Reaching a chosen volume per atom in MgCO3 (R-3c) by adjusting biaxial strain in the (0001) plane

Our aim is to tune the biaxial strain in the (0001) plane until the volume per atom of MgCO3 (R-3c) equals 9.642 Å³ within 0.020 Å³, with every step computed using PET-MAD-S 1.6 in UPET 0.3.1. The calculations, however, can only be carried out at 0, +1, +2 and +3 %, and at no other settings.

At 0 %, the initial run gives a value of 9.282 Å³. The result up to this point is too low. It is known that stretching a crystal usually gives it more volume, so the setting has to be shifted accordingly, and with +2 % the calculation gives 9.522 Å³. If the last two results are joined by a straight line, the target falls at about +3.0 %. The closest setting on offer is +3 %, which gives 9.645 Å³. This lies within the tolerance of the target, so the search ends here.